**Search over biaxial strain in the (0001) plane for a prescribed volume per atom of NaNbO3 (R3m)**

The question addressed here is which biaxial strain in the (0001) plane gives NaNbO3 (R3m) a volume per atom of 12.484 Å³, with a tolerance of 0.020 Å³. The answer is obtained from PBE calculations in GPAW. Calculations are available only at the following settings: -1.5, -0.75, 0, +0.75 and +1.5 %.

The first run, at 0 %, gives 12.696 Å³. With the value too high, the relation that stretching a crystal usually gives it more volume determines the side on which to continue. The run at -1.5 % returns 12.476 Å³. The deviation from 12.484 Å³ is within the tolerance. The search is therefore complete after two runs. The setting at which the value would equal 12.484 Å³ exactly is, by interpolation, about -1.445 %.